Using HSE06@PBE in GPAW, we calculate the minimum direct gap of 11 crystals of space group P6_3/mmc that contain oxygen one by one until one reaches 5.1 eV, within 0.1 eV. Before these calculations, the structures had been relaxed with another method, PBE. The following table gives the known mean atomic mass of every candidate.

| candidate | mean atomic mass (u) |
|---|---|
| Cs2O | 93.9 |
| InAgO2 | 63.7 |
| K2CO3 | 23.0 |
| Sr3BAsO3 | 49.6 |
| SiO2 | 20.0 |
| YAuO2 | 79.5 |
| KLiO | 20.7 |
| Zn2Ga2O5 | 38.9 |
| Ca3BAsO3 | 31.7 |
| LiAlO2 | 16.5 |
| Ba3BAsO3 | 68.2 |

For crystals of space group P6_3/mmc that contain oxygen, previous results suggest a simple guide: where the mean atomic mass is higher, the minimum direct gap is mostly smaller. The candidates are picked with this in mind.

The first candidate is Zn2Ga2O5, with a minimum direct gap of 2.8 eV.

The result falls short, and the next choice is LiAlO2, whose mean atomic mass of 16.5 u is lower. It yields 5.4 eV.

Joining the last two results by a straight line, the target falls at a mean atomic mass of roughly 19.1 u. Among those left, SiO2 with 20.0 u is nearest, and its result is 7.1 eV.

This is a step in the wrong direction. For SiO2 the mean atomic mass did not predict the result well, which shows that other factors matter too. The search goes on. Since the result lies above the target, we turn to a crystal with a higher mean atomic mass. This is Ca3BAsO3, at 31.7 u, and it gives 2.9 eV.

A linear estimate from the last two results places the target near a mean atomic mass of 25.6 u. The closest remaining candidate is K2CO3, at 23.0 u. It gives 5.1 eV.

This is close enough to 5.1 eV, so this crystal is the answer to the search.